PET-MAD-S 1.6 calculations in UPET are used to find, among 9 crystals of four elements, one with a shear modulus of 109 GPa. A result within 4 GPa counts as a match. Candidates are calculated one by one.

The volumes per atom of the candidates come from earlier calculations. They are as follows.

| candidate | volume per atom (Å³) |
|---|---|
| Ti4AlInN2 (P-3m1) | 13.783 |
| Al4Cu4Se7S (Imm2) | 21.134 |
| CaScAgN2 (R3m) | 14.908 |
| Sc2AlGaAs4 (P4/mmm) | 19.956 |
| W2MoSi5Ge (Cm) | 13.592 |
| Zn6Te3SeS2 (P31m) | 24.495 |
| NaLiSi4N6 (Cm) | 10.167 |
| YSc2AlN4 (Cm) | 11.434 |
| MgZnHgTe3 (C222_1) | 32.425 |

Within crystals of four elements, the shear modulus is mostly lower where the volume per atom is larger. Earlier results show this trend. It guides which candidate comes next. The first run is for MgZnHgTe3. Its shear modulus is 16 GPa. The value falls short. Moving to a smaller volume per atom, the next candidate is Sc2AlGaAs4 (19.956 Å³). It gives 41 GPa. Below the target. The search turns to YSc2AlN4, whose volume per atom is 11.434 Å³, a smaller value. Its result is 112 GPa. This crystal is the one sought. The search ends.